Setting the density of Zn6Te2Se3S (P3m1) through the choice of pressure

At which pressure does the density of Zn6Te2Se3S (P3m1) reach 5.5 g/cm³, within 0.1 g/cm³? PET-OMat-S calculations in UPET 0.3.1 answer this. Calculations are limited to the settings 0, 1.5, 3 and 4.5 GPa.

We start at 0 GPa and obtain 5.1 g/cm³. So far the result is too low, and pressure raises the density. The search therefore moves to 1.5 GPa and obtains 5.2 g/cm³.

Right direction, too small a step. The next run is further on, at 3 GPa, and gives 5.3 g/cm³. The step was in the right direction but fell short. Continuing to 4.5 GPa gives 5.5 g/cm³. That meets the target 5.5 g/cm³ within the tolerance. Search complete after four runs.

Below are the runs described above, in order of execution.

| pressure (GPa) | density (g/cm³) |
|---|---|
| 0 | 5.1 |
| 1.5 | 5.2 |
| 3 | 5.3 |
| 4.5 | 5.5 |